We search 9 mercury-doped crystals for a change in volume per atom of 1.3 %, allowing a deviation of 0.2 %. The calculations, one candidate at a time, use r2SCAN+D4 in the unnamed code.

Earlier calculations already give the distance to the site's neighbours for each candidate, as listed in the following table.

```
candidate	crystal structure	defect	mean distance to neighbours (Å)
Ga3InSe4	P2_1/m	Hg-doped, cell of 32 atoms	2.6250
Al2Cu	Cmcm	Hg-doped, cell of 36 atoms	2.7894
InAgO2	R-3m	Hg-doped, cell of 28 atoms	2.3344
AlAgO2	R-3m	Hg-doped, cell of 28 atoms	2.2245
ZnCN2	I-42d	Hg-doped, cell of 48 atoms	2.2657
LaAlO3	R-3c	Hg-doped, cell of 70 atoms	2.1442
RbAu	CsCl type	Hg-doped, cell of 32 atoms	3.6601
Li2O	antifluorite	Hg-doped, cell of 48 atoms	2.3510
Al4Ga2As3P3	P3m1	Hg-doped, cell of 48 atoms	2.5219
```

The choice of candidates is guided by earlier results for mercury-doped crystals, in which a larger distance to the site's neighbours mostly comes with a smaller change in volume per atom.

Our first choice is Hg-doped ZnCN2. Its change in volume per atom is 2.1 %. Because the value is above the target, we look for a larger distance to the site's neighbours and take Hg-doped InAgO2 (2.3344 Å). Its result is 1.2 %. That makes this crystal the one sought, and no further candidates need to be checked.